Density of crystals of space group R3m: search for a set value

Of 12 crystals of space group R3m, one with a density of 5.443 g/cm³, within 0.300 g/cm³, is sought. Each candidate is calculated in turn with PBE in VASP.

Candidates and their known mean atomic mass:

```
candidate,mean atomic mass (u)
RuN,57.54
HoAuF4,72.98
Mg2TeS,52.07
Mg3Cd2Te5,93.57
GaAgI3,111.66
SbSe3,89.67
GeSb2Te4,118.08
BeN,11.51
Li4Si,11.17
RbLaSn3,116.10
Tl2H,136.59
SiN,21.05
```

Trend for crystals of space group R3m from earlier results: higher mean atomic mass, mostly higher density. The candidates are chosen accordingly.

For Tl2H, the first candidate, the density is 9.450 g/cm³. The result exceeds the target. Next: RuN, whose mean atomic mass is lower (57.54 u). Result: 8.812 g/cm³. Too high. Next candidate, lower in mean atomic mass: Li4Si (11.17 u), with 1.159 g/cm³. Estimate (straight line, last two results): mean atomic mass of 37.13 u. Remaining candidate closest to it: Mg2TeS, 52.07 u. Result: 3.056 g/cm³. Result: no crystal found. From the results so far and the rule that guided the search, the wanted crystal should have a mean atomic mass between 52.07 u and 57.54 u. No untried candidate lies in this interval. Closest result: Mg2TeS, with 3.056 g/cm³.